Matching the mean nearest-neighbour distance of PbTiO3 (P4mm) to a target through the pressure

Question: which pressure gives PbTiO3 (P4mm) a mean nearest-neighbour distance of 2.0218 Å, to within 0.0020 Å? Runs with UPET 0.3.1 at the PET-OMAD-S level settle it. The calculations are limited to 0, 5, 10 and 20 GPa.

First result: 2.0255 Å, at 20 GPa. With the first run at an extreme setting and its value too high, the search can only continue to one side. 5 GPa gives 2.0104 Å.

With the target between the values at 5 GPa and 20 GPa, a run at 10 GPa follows, giving 2.0160 Å. Neither 10 GPa nor 20 GPa, which are neighbours among the available settings, gives a result within tolerance, although 2.0218 Å lies between the two. The nearest result is 2.0255 Å, from 20 GPa. Interpolating linearly gives about 16.1 GPa.